Our question is which of 11 films with (11-20) faces has a maximum atomic spin moment equal to 0.894 μB, within a tolerance of 0.080 μB. We answer it by calculating one candidate at a time, with PBEsol in GPAW 26.7.0.

Before we begin, it is helpful to see the density of states near the Fermi level of each candidate. The values in the table come from earlier calculations.

```
candidate          crystal structure                    film  DOS within 0.2 eV of the Fermi level (states/eV per atom)
MnCdSeS(11-20)                   R3m                   7.6 Å                                                      0.188
CrFeTeSe(11-20)                 P3m1                   5.8 Å                                                      0.724
Mn2Co2SiGe(11-20)              P-6m2                   6.0 Å                                                      0.945
Mn2Al3B10(11-20)                   –  8 Å, Mn at the surface                                                      0.326
CoPd(11-20)                  WC type                   6.6 Å                                                      1.313
NiPd(11-20)                     R-3m                   4.0 Å                                                      1.811
CrPtTe2(11-20)                 P-3m1                   8.4 Å                                                      0.711
FeMo2(11-20)               CdI2 type                   6.5 Å                                                      1.017
CaMn2P2(11-20)                 P-3m1                   7.5 Å                                                      0.582
FeCo(11-20)                     R-3m                   5.0 Å                                                      1.138
NiPt(11-20)                  WC type                   9.4 Å                                                      1.592
```

To choose among the candidates, we can draw on earlier results for films with (11-20) faces. In these, crystals with a higher density of states near the Fermi level mostly have a smaller maximum atomic spin moment.

We begin with CrFeTeSe(11-20). Its maximum atomic spin moment comes out as 2.688 μB.

We are above the target, so we look for a higher density of states near the Fermi level. The choice falls on NiPd(11-20), with 1.811 states/eV per atom, which gives 0.942 μB.

Its value matches the target of 0.894 μB within the tolerance, so this crystal is the one we sought.